## Which of the crystals that contain oxygen has the wanted elastic constant C11?

The goal is an elastic constant C11 of 159.6 GPa, within 10.0 GPa. The candidates are 12 crystals that contain oxygen. We calculate them one after the other with PBEsol, using VASP 6.6.1.

The table below shows the formation energy for each candidate. These values come from earlier calculations.

```json
[
  {"candidate": "BaZrO3 (I4/mcm)", "formation energy (eV/atom)": -3.43},
  {"candidate": "PdO (P4_2/mmc)", "formation energy (eV/atom)": -0.54},
  {"candidate": "HfZnO3 (R3c)", "formation energy (eV/atom)": -2.73},
  {"candidate": "Mg2ZnCdO4 (P3m1)", "formation energy (eV/atom)": -1.95},
  {"candidate": "TlCuO (P4_322)", "formation energy (eV/atom)": -0.44},
  {"candidate": "ZrCdO3 (R3c)", "formation energy (eV/atom)": -2.52},
  {"candidate": "Ba2TaGaO6 (P4/mmm)", "formation energy (eV/atom)": -2.80},
  {"candidate": "AlInO3 (R-3)", "formation energy (eV/atom)": -2.36},
  {"candidate": "YInO3 (R3c)", "formation energy (eV/atom)": -2.64},
  {"candidate": "Na2HgO2 (I4/mmm)", "formation energy (eV/atom)": -1.11},
  {"candidate": "Ca2ScBiO6 (R-3)", "formation energy (eV/atom)": -2.53},
  {"candidate": "LiVO2 (P4/mmm)", "formation energy (eV/atom)": -2.25}
]
```

Earlier results for crystals that contain oxygen show a pattern. Those with a higher formation energy mostly have a lower elastic constant C11. This guides our choice. For YInO3, the first candidate, the elastic constant C11 is 260.3 GPa. The value is above the target. So the next crystal should have a higher formation energy. Mg2ZnCdO4 has −1.95 eV/atom, and it gives 166.0 GPa. So this crystal is the one we wanted. We stop.